**Selection by defect formation energy within germanium vacancies**

The task is to identify, among 9 germanium vacancies, one with a defect formation energy of 10.209 eV within 0.300 eV. Calculations with MACE-MPA-0 in MACE are carried out for one candidate at a time. For each candidate, the outward shift of the neighbours has been determined in earlier calculations. These values are as follows.

| candidate | crystal structure | defect | mean outward shift of neighbours (Å) |
|---|---|---|---|
| Ge2Sn3 | R3m | Ge vacancy (site 2 of 4), cell of 29 atoms | −0.4 |
| SiGe3O8 | Immm | Ge vacancy (site 1 of 2), cell of 35 atoms | 0.1 |
| Si7Ge | R3m | Ge vacancy, cell of 31 atoms | −0.3 |
| Si3Ge3N8 | P-6 | Ge vacancy, cell of 27 atoms | 0.0 |
| Si5Ge3 | Pm | Ge vacancy (site 5 of 6), cell of 31 atoms | −0.3 |
| Si3Ge5Sn2 | R3m | Ge vacancy (site 5 of 5), cell of 29 atoms | −0.5 |
| WSiGe | I4mm | Ge vacancy, cell of 26 atoms | 0.0 |
| SiGe | P6_3mc | Ge vacancy (site 2 of 2), cell of 31 atoms | −0.3 |
| Sr2LiGe3 | Pnnm | Ge vacancy (4-fold site), cell of 47 atoms | 0.0 |

The choice among the candidates draws on earlier results for germanium vacancies, in which those with a larger outward shift of the neighbours mostly also have a higher defect formation energy.

The search started from the Ge vacancy in WSiGe, for which the calculated defect formation energy is 1.413 eV. Since the value falls short of the target, the next candidate was chosen with a larger outward shift of the neighbours. This is the Ge vacancy in SiGe3O8, at 0.1 Å, and the result was 10.345 eV. This identifies the crystal sought, and no further candidates need to be examined.